Finding the strain along [010] under uniaxial stress that gives NbB (Cmcm) the wanted transverse strain

At which strain along [010] under uniaxial stress does the transverse strain of NbB (Cmcm) reach 0.102 %, within 0.020 %? I ran PBEsol calculations in VASP to find out. The runs are limited to the following settings: -1, -0.5, +0.5 and +1 %.

Starting point +1 %, result -0.189 %. The value so far is too low. Since a crystal that is stretched in one direction usually shrinks across it, the next run goes to -0.5 %, which gives 0.095 %. Done. At -0.5 % the result is 0.095 %, within range of 0.102 %, after two runs.